## Search for a specified minimum direct gap in crystals that contain sulfur

The aim is to find, among 15 crystals that contain sulfur, one whose minimum direct gap equals 4.7 eV within 0.1 eV. Candidates are calculated one at a time with MS2, using VASP. All structures used here were relaxed beforehand with PBEsol.

The mean atomic mass, known beforehand for all candidates, is given in the table below.

```
candidate   structure  mean atomic mass (u)
MgS         rock salt                    28
RuS2             Pa-3                    55
GaInS3            R32                    56
La2HfFeS6       Fm-3m                    70
GePbSeS        Pmn2_1                    98
MgZn3S4          P3m1                    44
AlHS2            Pnma                    23
Sn4TeSe2S5         Cm                    77
Mg4CdS5          P3m1                    37
La2TiFeS6       Fm-3m                    57
CaMoS4         I4_1/a                    44
CdS            P6_3mc                    72
Sn4TeSeS2          Pm                    93
ScAgS2            R3m                    54
Pb5SeS4          R-3m                   124
```

Earlier results for crystals that contain sulfur show that those with a higher mean atomic mass mostly have a smaller minimum direct gap. This guides the choice of candidates.

As the first candidate, CaMoS4 has a minimum direct gap of 0.7 eV.

Being below the target, the result calls for a lower mean atomic mass. The next candidate, MgS at 28 u, gives 4.7 eV.

This crystal meets the target, and no further candidates are examined.